Locating the biaxial strain in the (0001) plane at which GaIn3SbP3 (R3m) reaches a target volume per atom

Using PET-OMAD-S in UPET 0.3.1, we look for the biaxial strain in the (0001) plane at which the volume per atom of GaIn3SbP3 (R3m) equals 26.06 Å³ to within 0.03 Å³. Only the settings -1.5, -1, -0.5 and 0 % can be computed, and the search is restricted to these values.

A first run at -1.5 % yields 25.55 Å³. The result so far is too low, and stretching a crystal usually gives it more volume. On that basis the search continues with -0.5 %, which returns 25.89 Å³. Following a straight line through the last two runs leads to roughly 0.00 %. The closest available setting, 0 %, yields 26.07 Å³. The result lies within the tolerance, which completes the search after three runs.